**Matching the density to a target across crystals that contain sulfur**

Among 11 crystals that contain sulfur, which reaches a density of 4.8 g/cm³ to within 0.1 g/cm³? ABINIT calculations with AM05, one candidate at a time, will tell.

The mean atomic mass of each candidate, known beforehand, is listed below.

| candidate | mean atomic mass (u) |
|---|---|
| ZnS (zinc blende) | 48.7 |
| GeS (rock salt) | 52.3 |
| Mg2SeS (P4/mmm) | 39.9 |
| Sr2SeS (P4/mmm) | 71.6 |
| SrS (rock salt) | 59.8 |
| CdS (wurtzite) | 72.2 |
| Li2S (antifluorite) | 15.3 |
| Rb2S (antifluorite) | 67.7 |
| MgS (rock salt) | 28.2 |
| BeS (wurtzite) | 20.5 |
| PbS (rock salt) | 119.6 |

Among crystals that contain sulfur, a higher mean atomic mass has mostly gone with a higher density in earlier results, and the search uses this.

We start with Mg2SeS and obtain 3.5 g/cm³. Too low, so next comes a crystal with a higher mean atomic mass: SrS, at 59.8 u. It gives 3.7 g/cm³. Below the target. Next is CdS, whose mean atomic mass is higher at 72.2 u, with a result of 4.8 g/cm³. The crystal fits the target 4.8 g/cm³. The search is finished.